**A screen of crystals of space group P6_3/mmc that contain oxygen for a target band gap**

The question is which of 11 crystals of space group P6_3/mmc that contain oxygen has a band gap of 3.326 eV, within 0.100 eV. The band gap is calculated for one candidate at a time with PBEsol in CP2K 2026.2. The volume per atom of every candidate is known from earlier calculations. It is listed below.

```
candidate  volume per atom (Å³)
YAuO2                     16.29
BaPdO3                    14.92
Li2CO3                     9.62
NaLiCO3                   12.18
LiYO2                     14.91
Na2CO3                    12.53
CsYO2                     20.40
LiInO2                    13.67
InAuO2                    14.92
LuGaO3                    11.98
ScAuO2                    13.61
```

This search draws on earlier results for crystals of space group P6_3/mmc that contain oxygen. In those, the band gap was mostly smaller when the volume per atom was larger. The next candidate is chosen accordingly.

The calculation for CsYO2 comes first. Its band gap is 0.891 eV.

The result falls short. Next comes LiYO2, with a smaller volume per atom of 14.91 Å³. The calculation gives 3.330 eV.

This result meets the target of 3.326 eV. The search ends with this crystal.